### Search for a specified band gap among crystals that contain magnesium

Among 12 crystals that contain magnesium, a crystal with a band gap of 4.58 eV within 0.20 eV is sought. The band gap is obtained for one candidate after another from HSE06 calculations in VASP 6.6.1. Structural relaxation was carried out in advance with PBE, not with the method used for the values reported here.

Each candidate is listed below together with its known mean atomic mass.

<table>
<tr><th>candidate</th><th>structure</th><th>mean atomic mass (u)</th></tr>
<tr><td>MgZnHgTe3</td><td>P3m1</td><td>112.18</td></tr>
<tr><td>Mg3ZnO4</td><td>Cmmm</td><td>25.29</td></tr>
<tr><td>MgO</td><td>wurtzite</td><td>20.15</td></tr>
<tr><td>Mg6SiGe2</td><td>Immm</td><td>35.46</td></tr>
<tr><td>Mg2SiGeN4</td><td>Pc</td><td>25.67</td></tr>
<tr><td>Mg3ZnO4</td><td>R-3m</td><td>25.29</td></tr>
<tr><td>Mg3SiSn2N6</td><td>P31m</td><td>35.21</td></tr>
<tr><td>SrMgBr4</td><td>P4/mmm</td><td>71.92</td></tr>
<tr><td>SrMg2N2</td><td>P-3m1</td><td>32.85</td></tr>
<tr><td>RbMgCl3</td><td>P6_3/mmc</td><td>43.22</td></tr>
<tr><td>Mg2ZnCdO4</td><td>Cm</td><td>36.30</td></tr>
<tr><td>Mg2SiO4</td><td>I4/mmm</td><td>20.10</td></tr>
</table>

Previous results for crystals that contain magnesium suggest that a higher mean atomic mass is mostly accompanied by a smaller band gap. The next candidate is chosen on this basis.

1. The initial candidate is MgO, which gives 5.01 eV.
2. To lower the result, the next crystal has a higher mean atomic mass: Mg2SiGeN4, at 25.67 u. Its calculation gives 4.64 eV.

The search is therefore complete, with this crystal as the result after two runs.